Screening of crystals that contain oxygen by maximum zone-centre phonon frequency without LO shift

Which of 13 crystals that contain oxygen has a maximum zone-centre phonon frequency without LO shift of 703.1 cm⁻¹, within 20.0 cm⁻¹? The maximum zone-centre phonon frequency without LO shift is calculated for one candidate at a time, with HSE06 in the unnamed code. For each candidate, the volume per atom had already been calculated. These values are collected in the table below.

```
candidate	volume per atom (Å³)
CaCd3O4 (Pm-3m)	13.179
MnO (wurtzite)	13.668
CdO (rock salt)	13.026
LiNbO2 (P6_3/mmc)	9.423
ZrWO4 (Pc)	10.976
Sr2CaRuO6 (I4/m)	13.478
MnPdO2 (R-3m)	11.706
BeO (P4_2/mnm)	7.074
MgSiO3 (Cmcm)	8.088
InAgO2 (R-3m)	14.806
Sr6SiGeO2 (P4/mmm)	25.592
ZrVO4 (Pc)	10.630
Hf2N2O (I4/mmm)	17.312
```

Earlier results for crystals that contain oxygen show that those with a larger volume per atom mostly have a lower maximum zone-centre phonon frequency without LO shift. This was used to guide the choice of candidates.

1. The first candidate is LiNbO2, and its maximum zone-centre phonon frequency without LO shift comes out as 733.7 cm⁻¹.
2. A crystal with a larger volume per atom is required, as the last value is too high. ZrVO4, whose volume per atom is 10.630 Å³, yields 782.7 cm⁻¹.
3. The result for ZrVO4 does not follow the rule of thumb and lies further from the target. Other factors besides the volume per atom evidently play a part. The search continues. Since the value is too high, a candidate with a larger volume per atom is chosen. MnPdO2 (11.706 Å³) gives 588.6 cm⁻¹.
4. The last value lies below the target. Moving to a smaller volume per atom, ZrWO4 (10.976 Å³) is calculated, and 716.7 cm⁻¹ is obtained.

The target of 703.1 cm⁻¹ is matched within the tolerance by this crystal, and the search was closed after four runs.